The goal is a volume per atom of 16.21 Å³ for Pt2SiGe (Pmc2_1), within 0.02 Å³. We look for the biaxial strain in the (001) plane that gives it. The runs use PBE in VASP. There are runs at -0.5, 0, +0.5 and +1 %. Those are the only settings we can use.

At 0 %, the first run gives 16.16 Å³.

The value came out too low. What we know is that stretching a crystal usually gives it more volume. So +0.5 % is the sensible next step. It gives 16.24 Å³. So no available setting meets the target of 16.21 Å³. The neighbours 0 % and +0.5 % bracket it. Both results miss the tolerance. The nearer one is +0.5 %, giving 16.24 Å³. A linear estimate puts the target at about +0.31 %.